Problem: which of 13 crystals that contain tin has an elastic constant C11 of 89.0 GPa, to within 5.0 GPa? We calculate the elastic constant C11 with PET-OMat-S in UPET, one candidate at a time. Previous calculations have already given the volume per atom of all candidates, summarised below.

```
candidate	volume per atom (Å³)
Zr6AlSn (Pm-3)	21.81
Ni2CuSn (P-6m2)	15.32
Si7Ge2Sn (R3m)	22.38
Ta2Ge2SnC (I-4m2)	21.89
LiMgSn (half-Heusler)	21.88
Ti2Fe4SnC (R-3m)	12.20
CoSnN2 (P3m1)	13.09
ThRu2Sn2 (I4/mmm)	21.86
Ni2Cu3Au4Sn3 (P3m1)	17.41
Cu5Pd4Sn3 (P3m1)	15.45
Sn5Bi (R-3m)	31.72
InAg9Sn2 (P-6m2)	19.82
CoNiCuSn (F-43m)	13.39
```

What we know from crystals that contain tin is that a larger volume per atom tends to come with a lower elastic constant C11. The choice of candidates follows from this.

The first calculation, for Ni2Cu3Au4Sn3, gives 115.3 GPa. That is too high, so the next candidate has a larger volume per atom: InAg9Sn2, with 19.82 Å³. It gives 88.6 GPa. This is the crystal that meets the target of 89.0 GPa, so the search is complete.